Searching crystals that contain scandium for a target band gap

The task is to find, among 16 crystals that contain scandium, a crystal whose band gap is 1.75 eV within 0.20 eV. Calculations with LDA in SIESTA 5.4.2 treat one candidate after another. The table lists the mean nearest-neighbour distance of every candidate, taken from earlier calculations.

| candidate | structure | mean nearest-neighbour distance (Å) |
|---|---|---|
| Sc3SbTe6 | R3m | 2.8691 |
| YScAlN3 | Imm2 | 2.1391 |
| ScTaO4 | P2/c | 1.9385 |
| ScAg | CsCl type | 2.8868 |
| NaScZn4As4 | P2/m | 2.5284 |
| ScGeSe2I | I-4m2 | 2.6523 |
| ScNbPb2O6 | Pmm2 | 2.0499 |
| ScHfW2Mo2 | Imm2 | 2.7836 |
| YSc2Ga2N5 | R3m | 2.1931 |
| ScZr2Ru3P3 | Amm2 | 2.5107 |
| ScF3 | ReO3 type | 1.9789 |
| ScAu2 | I4/mmm | 2.8147 |
| Sc3Al2InN6 | P3m1 | 1.9916 |
| Sc3NiC4 | Immm | 1.8573 |
| Sc2GaN3 | Cmc2_1 | 1.9981 |
| ScInN2 | P3m1 | 2.0952 |

Earlier results for crystals that contain scandium show that those with a larger mean nearest-neighbour distance mostly have a smaller band gap. This guides the choice among the candidates. The calculation for ScNbPb2O6, the first candidate, gives 2.18 eV. The last value is too high. A larger mean nearest-neighbour distance points to YScAlN3, at 2.1391 Å, which gives 0.37 eV. Based on a straight line through the last two values, the target lies at a mean nearest-neighbour distance of approximately 2.0711 Å. The closest candidate not yet calculated is ScInN2, at 2.0952 Å, and its result is 1.67 eV. That settles the search: this crystal is the one wanted.